Which biaxial strain in the (001) plane gives Ge2SnTe2Se (Imm2) a density of 5.805 g/cm³? A deviation of up to 0.010 g/cm³ is accepted. The density is calculated with PBE in CP2K 2026.2. Only 0, +1.2, +2.4 and +3.6 % are open to calculation.

At +2.4 %, the result is 5.637 g/cm³. The value so far is too low. Since stretching a crystal usually lowers its density, the next setting is 0 %. It gives 5.809 g/cm³. That is within the tolerance, so no further run is needed. Total: two runs. An interpolation between runs puts exactly 5.805 g/cm³ at about +0.06 %.